The question is at which strain along [111] under uniaxial stress the volume per atom of CdS2 (Pa-3) equals 22.21 Å³, to within 0.01 Å³. It is answered by PET-OMat-S calculations carried out in UPET. Runs are available only at the following settings: 0, +1, +2 and +3 %.

The initial calculation at 0 % yields 21.95 Å³. Because stretching a crystal usually gives it more volume, and the value obtained so far is too low, the search moves to +2 %. This run gives 22.13 Å³.

The last two results, joined by a straight line, put the target near +2.9 %. The run is made at +3 %, the closest available setting, and gives 22.22 Å³. This meets the target within the tolerance, which concludes the search.